Which of 10 films with (010) faces has an ionisation energy of 5.67 eV, within 0.08 eV, was determined by calculating the ionisation energy of the candidates one by one with r2SCAN in VASP. The following table lists the candidates together with their band gap, taken from earlier calculations.

```
candidate         crystal structure    film  band gap (eV)
BeCd4Te3Se2(010)                 Cm   8.7 Å           2.02
KClO3(010)                   P2_1/m  16.8 Å           5.74
Mg2Zn2CdTe5(010)               Imm2   8.9 Å           2.39
ZnCd2Te2Se(010)                Imm2   6.6 Å           1.51
ZrGeO4(010)                    Cmmm  10.0 Å           1.19
Zn5HgTe6(010)                    Cm  19.5 Å           1.55
K4HfCS6(010)                   Imm2  11.3 Å           2.08
KSeCN(010)                     Pbcm  16.7 Å           4.18
Sc2AlIn3N6(010)                C2/m  14.4 Å           0.63
Ga2In2SbAs3(010)                 Cm  10.6 Å           0.88
```

Earlier results for films with (010) faces show that those with a larger band gap mostly have a higher ionisation energy. This trend was used to guide the choice of candidates.

The calculation for K4HfCS6(010), chosen as the first candidate, yielded 5.09 eV. This result is too low, so a crystal with a larger band gap was chosen next: Mg2Zn2CdTe5(010), whose band gap is 2.39 eV. It gave 5.71 eV. A value of 5.71 eV was found for Mg2Zn2CdTe5(010), which meets the target. The search thus required two runs.